## Solution: choosing the strain along [010] under uniaxial stress that gives W2MoO9 (Cmmm) its wanted mean nearest-neighbour distance

For W2MoO9 (Cmmm), find the strain along [010] under uniaxial stress at which the mean nearest-neighbour distance comes to 1.8942 Å within 0.0005 Å. Each run is a calculation with PBEsol in VASP. Only the following settings are available: -2.25, -1.5, -0.75 and 0 %.

At 0 %, the first run gives 1.9006 Å. Next step: −0.75 %, chosen because the value is too high and stretching a crystal usually moves its atoms apart. This run gives 1.8977 Å. From the last two runs, a linear estimate gives about −1.66 %. Of the settings available, −1.5 % is nearest: 1.8942 Å. Here the result meets the target of 1.8942 Å within the tolerance, and the search is finished.